### Tuning the mean nearest-neighbour distance of Nb2Pd3Se8 (Pbam) by biaxial strain in the (001) plane

For Nb2Pd3Se8 (Pbam) I look for the biaxial strain in the (001) plane that brings the mean nearest-neighbour distance to 2.474 Å within 0.001 Å. The runs are PET-MAD-S 1.6 calculations done in UPET. I can only run calculations at the following settings: -2, -1, 0, +1 and +2 %.

The first run, at +2 %, gives 2.483 Å.

Because stretching a crystal usually moves its atoms apart, a value that is too high tells me which side to search. I choose 0 % and obtain 2.479 Å.

On a straight line through the last two runs the target lies at about -2.5 %, so I go to -2 %, the nearest setting on offer. It gives 2.474 Å.

This is within the tolerance, so I stop here.

For reference, here are all the runs described so far, in the order they were made.

| strain (%) | mean nearest-neighbour distance (Å) |
|---|---|
| 2 | 2.483 |
| 0 | 2.479 |
| -2 | 2.474 |